## Search among crystals that contain nitrogen for a target volume per atom

Among 13 crystals that contain nitrogen, one with a volume per atom of 17.271 Å³ within 0.300 Å³ is searched for. Each candidate is calculated in turn with rev-vdW-DF2 using Quantum ESPRESSO 7.5. For each candidate, the known mean atomic mass is given in the following table.

```
candidate,structure,mean atomic mass (u)
TaWMoN3,R3,84
B4PN3,P-6m2,15
AlBN2,P-62m,16
MoBiN3,P4mm,69
AlB3SbN3,Imm2,28
B3SbN4,P-6m2,26
AlB4N5,Cm,14
HgPI2N,Amm2,100
In2B2PN3,Pmm2,41
YAlB2N4,P3m1,24
BN,P-6m2,12
ZrNCl,R-3m,47
AlPN2,Pmma,21
```

The choice is guided by a trend seen in earlier results for crystals that contain nitrogen: the mean atomic mass and the volume per atom mostly rise together.

The first candidate is AlB4N5, with a volume per atom of 9.309 Å³.

Too low. A higher mean atomic mass is chosen next, that of ZrNCl (47 u), which yields 17.374 Å³.

This crystal is therefore the one that was sought, and the search ends.